# Finding the biaxial strain in the (0001) plane that gives ScTaMn4 (P-6m2) a chosen volume per atom

The question here is at which biaxial strain in the (0001) plane the volume per atom of ScTaMn4 (P-6m2) reaches 13.21 Å³, within 0.02 Å³. I answered it with PBEsol calculations in VASP. Results can be computed for 0, +0.8, +1.6 and +2.4 %, but not for any other setting.

I started at +2.4 %. This gives 13.25 Å³.

So far the result is too high. Since stretching a crystal usually gives it more volume, the next setting should be +1.6 %. The run with +1.6 % gives 13.15 Å³.

Between +1.6 % and +2.4 % there is no further setting. The target of 13.21 Å³ lies between their two results. Still, both are outside the tolerance. Of the two, +2.4 % comes closest with 13.25 Å³. A linear estimate gives about +2.08 % for the target.